Which of 9 films with (11-20) faces has an electron affinity of 3.05 eV, within 0.04 eV? We answer this by calculating one candidate at a time with HSE06@PBE in GPAW 26.7.0. The calculations used structures that had first been relaxed with PBE.

We begin from values obtained in earlier calculations. The band gap of each candidate is shown below.

| candidate | crystal structure | film | band gap (eV) |
|---|---|---|---|
| ZnCdTeSe(11-20) | P3m1 | 8.7 Å | 2.33 |
| Ca2NF(11-20) | R-3m | 7.1 Å | 1.80 |
| Ga3AsP2(11-20) | P3m1 | 7.9 Å | 1.86 |
| Mg3ZnO4(11-20) | P3m1 | 6.6 Å | 4.04 |
| MgCdSeS(11-20) | P3m1 | 4.2 Å | 3.60 |
| Ge2SnTeSe2(11-20) | P3m1 | 8.3 Å | 1.17 |
| AlH3(11-20) | R-3c | 4.5 Å | 4.13 |
| MgZnO2(11-20) | P-6m2 | 3.5 Å | 3.10 |
| AlBAs2(11-20) | R3m | 16.7 Å | 0.93 |

Earlier results for films with (11-20) faces show that those with a larger band gap mostly have a smaller electron affinity. This guides the choice of the next candidate. We begin with AlBAs2(11-20). Result: 4.08 eV. Too high. The next candidate should have a larger band gap, so we take ZnCdTeSe(11-20), whose band gap is 2.33 eV. Result: 3.78 eV. The result is above the target. We therefore choose a candidate with a larger band gap, namely MgCdSeS(11-20) (3.60 eV), and obtain 3.32 eV. We are above the target and go to a larger band gap: the calculation for Mg3ZnO4(11-20), with a band gap of 4.04 eV, yields 2.92 eV. The search ran for four runs and did not find the wanted crystal. Both the rule that steered it and the results so far call for a band gap between 3.60 eV and 4.04 eV. The list of untried candidates contains no crystal with a band gap in that range. The closest result was that of Mg3ZnO4(11-20), 2.92 eV.